# Which of the films with (10-10) faces reaches a wanted surface energy

I look among 11 films with (10-10) faces for one with a surface energy of 0.491 J/m² within 0.100 J/m², calculating each candidate in turn with PET-OMAD-S in UPET.

The table gives the mean nearest-neighbour distance of each candidate, taken from earlier calculations.

```
candidate          crystal structure    film  mean nearest-neighbour distance (Å)
Hf2CN(10-10)                    R-3m   4.6 Å                                2.088
HfNbC2(10-10)                   R-3m   4.6 Å                                2.082
ZnGeN2(10-10)                   R-3m   5.2 Å                                1.905
CdTe(10-10)                 wurtzite  16.2 Å                                2.778
RhB(10-10)                 NiAs type  11.6 Å                                2.062
SnPb2Te2Se(10-10)              P-3m1  15.4 Å                                2.980
GaSb(10-10)                 wurtzite   7.5 Å                                2.606
MgCdSe2(10-10)                P6_3mc   3.7 Å                                2.509
VMoN2(10-10)                   P-3m1   4.8 Å                                1.995
Sr5Mg(10-10)                     R32   8.1 Å                                3.564
AuSn(10-10)                NiAs type  11.3 Å                                2.795
```

I chose candidates with this in mind: among films with (10-10) faces, earlier results show that the surface energy is mostly lower where the mean nearest-neighbour distance is larger.

Starting with RhB(10-10), I obtain a surface energy of 2.684 J/m². The result is too high. I move to a larger mean nearest-neighbour distance and try AuSn(10-10) (2.795 Å), which gives 0.667 J/m². Since the value is above the target, I choose SnPb2Te2Se(10-10), whose mean nearest-neighbour distance is larger at 2.980 Å. Its result is 0.409 J/m². So this crystal is the one I was looking for, found after three runs.